### Finding the share of As replaced by P at which GaAlAs2 (P-4m2) reaches a target density

I looked for the share of As replaced by P that brings the density of GaAlAs2 (P-4m2) to 4.085 g/cm³, within 0.060 g/cm³, using r2SCAN in the unnamed code and trying one setting after another. Bear in mind that the calculations can be set up at 0, 25, 50, 75 and 100 % and at no other settings.

To begin with I tried 50 %, which gave 3.898 g/cm³.
This was below the target, but with only one run I could not tell which direction to take, so I tried 25 % next and got 4.201 g/cm³.
No setting reached the target in the end. 25 % and 50 % are neighbours among the available settings, and 4.085 g/cm³ lies between their results, yet neither result falls within the tolerance. The closer of the two is 25 %, with 4.201 g/cm³, and a straight line between them reaches the target at about 35 %.